## Selection of a crystal by linear thermal expansion coefficient at 300 K from crystals that contain cobalt

To identify which of 9 crystals that contain cobalt reaches a linear thermal expansion coefficient at 300 K of 7.7 ×10⁻⁶/K, within 0.2 ×10⁻⁶/K, the candidates are calculated in turn with PBEsol in VASP. For each candidate, the bulk modulus from earlier calculations is shown in the table.

| candidate | structure | bulk modulus (GPa) |
|---|---|---|
| Al2CoCu | Heusler | 160.77 |
| Na2LiCo3O6 | C2/m | 154.16 |
| CoTe2 | Pnnm | 101.75 |
| TaCo3 | Cu3Au type | 273.07 |
| CoRuSi2 | P4/mmm | 257.78 |
| AlCoCu2 | P4/mmm | 176.42 |
| CoSi2 | fluorite | 194.65 |
| TaCo2Ru | P4/mmm | 282.96 |
| NaLi2Co3O6 | C2/m | 156.13 |

Earlier results for crystals that contain cobalt show that a higher bulk modulus mostly goes with a smaller linear thermal expansion coefficient at 300 K. This is used to guide the choice. The first candidate is NaLi2Co3O6, for which a linear thermal expansion coefficient at 300 K of 12.0 ×10⁻⁶/K is obtained. The result exceeds the target, and a candidate with a higher bulk modulus is therefore chosen, namely TaCo3 (273.07 GPa). It yields 7.9 ×10⁻⁶/K. This crystal is therefore the one sought, and the search is ended.